The task is to find the biaxial strain in the (0001) plane at which LiSbTe2 (R-3m) has a density of 6.04 g/cm³, give or take 0.01 g/cm³. We use PET-OMAD-S in UPET 0.3.1 and try one setting after another. Only -3, -2, -1 and 0 % are available as settings for the runs, and any answer must be chosen from among them.

The first run is made at 0 % and gives a value of 5.84 g/cm³.
Because the current value is too low, we need to push it the other way. Here a basic physical fact helps: stretching a crystal usually lowers its density. Following it, we choose −2 % and obtain 6.00 g/cm³.
The value moved toward the target without reaching it, so we take a further step to −3 %. The result is 6.06 g/cm³.
Since −3 % and −2 % are neighbours and the target 6.04 g/cm³ lies between their results, there is nothing left to try, and neither result is close enough. The best we can offer is −3 %, with 6.06 g/cm³. A straight line through the two results reaches the target at roughly −2.7 %.

All the runs from this walk-through are gathered in the next table, listed from first to last.

| strain (%) | density (g/cm³) |
|---|---|
| 0 | 5.84 |
| −2 | 6.00 |
| −3 | 6.06 |